This search asks which thickness of a film with (0001) faces gives Co (hcp) a magnetocrystalline anisotropy energy of 0.025 meV/atom, to within 0.001 meV/atom. Each step is an LDA calculation in the unnamed code. Each candidate setting must come from this list: 6, 9.9, 13.9 and 17.9 Å.

At 9.9 Å, the calculation returns 0.075 meV/atom. Too high. To find the direction, we add a run at 6 Å and obtain 0.201 meV/atom.

The last step went the wrong way, so we try 13.9 Å, on the other side. It gives 0.028 meV/atom. The change moved the result toward the target but not all the way. A run at 17.9 Å gives 0.025 meV/atom. That meets the target of 0.025 meV/atom within the tolerance, so no further runs are needed.

The following table collects each calculation from the text, in the sequence in which it ran.

| thickness (Å) | magnetic anisotropy, positive for an easy axis (meV/atom) |
|---|---|
| 9.9 | 0.075 |
| 6 | 0.201 |
| 13.9 | 0.028 |
| 17.9 | 0.025 |